# Searching titanium vacancies for a target defect formation energy

The aim is to find, among 10 titanium vacancies, a crystal whose defect formation energy is 2.835 eV within 0.100 eV. We use r2SCAN in VASP and calculate one candidate at a time.

For each candidate the outward shift of the neighbours is already known from earlier calculations:

```
candidate    crystal structure                                       defect  mean outward shift of neighbours (Å)
Ti5Te4                    I4/m  Ti vacancy (12-fold site), cell of 26 atoms                                −0.046
Ti5CN4                    C2/m   Ti vacancy (next to 6 N), cell of 29 atoms                                 0.092
Ti8C5                     R-3m   Ti vacancy (3-fold site), cell of 25 atoms                                 0.086
Ti3IrSi4                    Pm   Ti vacancy (site 2 of 3), cell of 31 atoms                                −0.110
TiPt                      Pmma                 Ti vacancy, cell of 31 atoms                                −0.061
TiNbB4                  P6/mmm                 Ti vacancy, cell of 23 atoms                                −0.025
Zr2Ti2CN3                  R3m   Ti vacancy (next to 6 N), cell of 31 atoms                                 0.115
HfTi4Pb5O15                 Cm   Ti vacancy (site 2 of 4), cell of 24 atoms                                 0.273
Ti2Cd                   I4/mmm                 Ti vacancy, cell of 26 atoms                                −0.026
TiSiGe                    Fdd2                 Ti vacancy, cell of 35 atoms                                −0.040
```

For titanium vacancies, earlier results suggest that the outward shift of the neighbours and the defect formation energy tend to rise together. That helps in choosing which candidate to try.

1. We start with the Ti vacancy in Ti3IrSi4, which gives 1.560 eV.
2. Too low, so we pick a larger outward shift of the neighbours. For the Ti vacancy in TiPt, with −0.061 Å, we get 2.267 eV.
3. From the last two results, a linear estimate suggests an outward shift of the neighbours of about −0.022 Å. We take the Ti vacancy in TiNbB4, the nearest remaining crystal at −0.025 Å, and get 3.946 eV.
4. Linear estimation from the last two results points to an outward shift of the neighbours of about −0.049 Å. Next is the Ti vacancy in Ti5Te4, closest at −0.046 Å, giving 1.555 eV.
5. This is too low, so we go to a crystal with a larger outward shift of the neighbours: the Ti vacancy in Ti2Cd, whose outward shift of the neighbours is −0.026 Å. It gives 2.813 eV.

This is the crystal we were after, which ends the search after five runs.